We searched for the biaxial strain in the (0001) plane that brings the volume per atom of Mo2TeSe3 (P3m1) to 20.0 Å³ within 0.1 Å³, using PBE+D3(BJ) in GPAW 26.7.0. The possible settings are -3, -2, -1 and 0 %, and no others.

A first calculation at 0 % yields 20.7 Å³. Because stretching a crystal usually gives it more volume, a result that is too high points to -1 %. That run gives 20.3 Å³. From a straight line through the last two runs, the estimate is -1.8 %. The run at -2 %, nearest to it, gives 20.0 Å³. This lies close enough to the target of 20.0 Å³, and the search is complete after three runs.